Search over pressure for a chosen lattice parameter a of InCuSn (I4mm)

Which pressure brings the lattice parameter a of InCuSn (I4mm) to 3.10 Å, give or take 0.01 Å? The answer comes from r2SCAN calculations in VASP 6.6.1. The data set covers 0, 1, 2 and 3 GPa and no intermediate settings.

The first run, at 0 GPa, gives 3.15 Å. The value so far is too high. Since pressure usually shortens the lattice parameters, the next run uses 2 GPa, which gives 3.12 Å.

Following a straight line through the last two points, the target should be reached near 3.3 GPa. At 3 GPa, the closest available setting, the result is 3.10 Å. Since this lies within the tolerance of the target, no further runs are needed.